We screen 16 crystals of space group Imm2 for a minimum direct gap of 0.7 eV, with a tolerance of 0.1 eV. Each calculation uses PBE in the unnamed code and treats a single candidate.

Known values of the mean nearest-neighbour distance, from earlier calculations, are listed for each candidate in the table.

| candidate | mean nearest-neighbour distance (Å) |
|---|---|
| AlIn2SbP2 | 2.56 |
| KLaHf2O6 | 2.17 |
| CsTlBrF2 | 2.56 |
| YScAl2O6 | 1.95 |
| Si3Ge3N8 | 1.87 |
| Zn3CdHgSe5 | 2.53 |
| ZnCd4S5 | 2.48 |
| YScAlN3 | 2.17 |
| CsTlClF2 | 2.53 |
| Zr3Si3N8 | 1.81 |
| Si2N2O | 1.68 |
| ScSbTeS2 | 2.65 |
| ZnCd2Te3 | 2.74 |
| ScInTeS2 | 2.54 |
| Al4GaP5 | 2.38 |
| Al2Ga3SbAs4 | 2.51 |

Previous results on crystals of space group Imm2 indicate that the minimum direct gap is mostly smaller where the mean nearest-neighbour distance is larger. The search relies on this trend.

The search begins with ScInTeS2. Its minimum direct gap is 1.7 eV. The result is too high. We therefore pick a crystal with a larger mean nearest-neighbour distance: ScSbTeS2, at 2.65 Å. It gives 0.7 eV. It matches 0.7 eV within the tolerance. The search ends after two runs.